Here we have 12 crystals that contain titanium, and we want the one whose mean nearest-neighbour distance is 2.6862 Å, give or take 0.0300 Å. The mean nearest-neighbour distance of each candidate gets calculated with r2SCAN in VASP 6.6.1, one after the other.

Here is the mean atomic mass of each candidate, which is already known:

```
candidate            mean atomic mass (u)
Hf4Ti2CN5 (P-3m1)                    74.3
TiFe (CsCl type)                     51.9
TiTa (P4/nmm)                       114.4
HfTiNb2Si4 (Pm)                      65.6
TiC (P6_3mc)                         29.9
TiNF (half-Heusler)                  27.0
Zr2TiPb3O9 (Pm)                      66.4
TiH2 (rutile)                        16.6
Ti2W2CN (Imm2)                       81.6
Ti3CN2 (Immm)                        30.6
TiRuCN (P6_3mc)                      43.7
Ti2TaPd3SiGe2 (Pm)                   85.5
```

Earlier results for crystals that contain titanium show that those with a higher mean atomic mass mostly have a larger mean nearest-neighbour distance, so we use that to choose.

The first candidate is TiC, and it gives 2.0444 Å. Below the target. Next is Ti2TaPd3SiGe2, whose mean atomic mass is higher at 85.5 u, giving 2.5171 Å. A straight line through the last two results puts the target at a mean atomic mass of about 105.4 u. Of the candidates left, TiTa is nearest, at 114.4 u, and gives 2.8220 Å. So this is where the search ends up after three runs. From the results so far and the rule we used to steer it, the crystal we want should have a mean atomic mass between 85.5 u and 114.4 u, with 2.6862 Å as the goal. None of the candidates we haven't tried yet falls inside that range. The closest result was for TiTa, at 2.8220 Å.